To find which of 10 crystals that contain phosphorus reaches a bulk modulus of 61.5 GPa within 2.0 GPa, candidates are calculated in turn with PBEsol in the unnamed code. The mean nearest-neighbour distance of each candidate is already known from earlier calculations and is listed in the table below.

| candidate | structure | mean nearest-neighbour distance (Å) |
|---|---|---|
| Al3InSb2AsP | Cm | 2.49 |
| Ac4AsPH4Br2 | C2/m | 2.69 |
| ZnSiP2 | P-4m2 | 2.29 |
| ZrTiCo2P2 | P-4m2 | 2.38 |
| In2SbP | R-3m | 2.81 |
| Al3GaSbAs2P | Cm | 2.43 |
| Ga2CuPSeS | C222_1 | 2.31 |
| AlIn5As2P4 | P3m1 | 2.43 |
| CuSi2P3 | Imm2 | 2.23 |
| Ga4AsP3 | Amm2 | 2.37 |

Previous work on crystals that contain phosphorus indicates that a larger mean nearest-neighbour distance usually accompanies a lower bulk modulus. This relation helps decide which candidate to try next.

For Ga4AsP3, the first candidate, the result is 80.9 GPa. The value is above the target. The next candidate therefore has a larger mean nearest-neighbour distance: Al3GaSbAs2P, at 2.43 Å, gives 68.9 GPa. Joining the last two results with a straight line points to a mean nearest-neighbour distance of about 2.47 Å. Among those still untried, Al3InSb2AsP (2.49 Å) is nearest, and its result is 60.7 GPa. Its result matches the target of 61.5 GPa within the tolerance, so the search stops after three runs with this crystal.